## Search over the share of Ca replaced by Li for a target density of Ca (fcc)

At which share of Ca replaced by Li does the density of Ca (fcc) come to 1.660 g/cm³, within 0.050 g/cm³? This is determined with PBEsol in Quantum ESPRESSO. No settings other than 0, 25, 50, 75 and 100 % were considered in the runs.

The first calculation, at 50 %, results in 1.276 g/cm³. With the value too low and only one run available, the direction is unknown. A second run is therefore made at 25 %, giving 1.462 g/cm³. The direction was correct, though the target was not yet reached. At 0 %, further along, 1.640 g/cm³ is obtained. The target of 1.660 g/cm³ is met within the tolerance, and the search is stopped.